For Ga3AlN4 (P3m1), we look for the pressure at which the band gap equals 2.024 eV within a tolerance of 0.030 eV. The answer is found by running PBE calculations in GPAW at several settings. Because runs are possible only at 0, 5, 10 and 20 GPa, any setting outside this list lies beyond what the data set can address.

At 10 GPa, the starting point, the calculation yields 2.372 eV. The result is too high, but one run cannot show which way the setting should change, so the next calculation is done at 20 GPa. It gives 2.643 eV. A linear estimate from the last two runs places the target near -2.8 GPa, so the next run is made at the nearest available setting, 0 GPa. It yields 2.043 eV. As this lies within the tolerance of the target, the search ended at this point.